This section searches 8 sheets that contain aluminium for an electron affinity of 2.654 eV within 0.050 eV, calculating one candidate after another with PBE in Quantum ESPRESSO.

Earlier calculations give the following values of mean nearest-neighbour distance for the candidates.

| candidate | mean nearest-neighbour distance (Å) |
|---|---|
| LiAlCl4 | 2.356 |
| GaAlN2 | 1.818 |
| LiAlI4 | 2.794 |
| GaAl3N4 | 1.813 |
| Ga3AlN4 | 1.830 |
| Al2SeS | 2.398 |
| AlP | 2.275 |
| LiAlBr4 | 2.538 |

The choice is guided by earlier results for sheets that contain aluminium, in which a larger mean nearest-neighbour distance was mostly accompanied by a larger electron affinity.

The first run, on LiAlI4, yields 4.301 eV.

The result exceeds the target. The next candidate has a smaller mean nearest-neighbour distance: Ga3AlN4 (1.830 Å), giving 2.875 eV.

Too high. Next: GaAl3N4, with a smaller mean nearest-neighbour distance (1.813 Å). Result: 2.527 eV.

The value is below the target, which calls for a larger mean nearest-neighbour distance. GaAlN2, at 1.818 Å, gives 2.677 eV.

With this result the crystal matches the target of 2.654 eV within the tolerance, and the search stops.